To find the pressure giving SrCaPI (Pmm2) a maximum zone-centre phonon frequency without LO shift of 351.4 cm⁻¹ (tolerance 3.0 cm⁻¹), a series of PBEsol calculations was run in the unnamed plane-wave code. Runs are limited to 0, 1.5, 3 and 4.5 GPa.

The first run, at 0 GPa, gives 295.4 cm⁻¹. Because the first run was made at an end setting and gave a value below the target, the search can continue on one side only. The next run uses 1.5 GPa and gives 317.9 cm⁻¹.

The target has not yet been reached in this direction, and 4.5 GPa is tried next. The result is 351.6 cm⁻¹. The result is within the tolerance, so no further runs are needed. Total: three runs.